At which pressure does the minimum direct gap of WS3 (P-42_1m) come to 0.777 eV, within 0.030 eV? We answer this with PBE+D3(BJ) calculations in GPAW. Calculations are only available at the following settings: 0, 0.5, 1 and 2 GPa.

We start at 0 GPa, which gives 1.100 eV.

A first run at the outermost setting gave a value that was too high. The only way to go from there is toward the other end, so we tried 1 GPa next and got 0.796 eV.

That is inside the tolerance for a target of 0.777 eV, so we stop after two runs.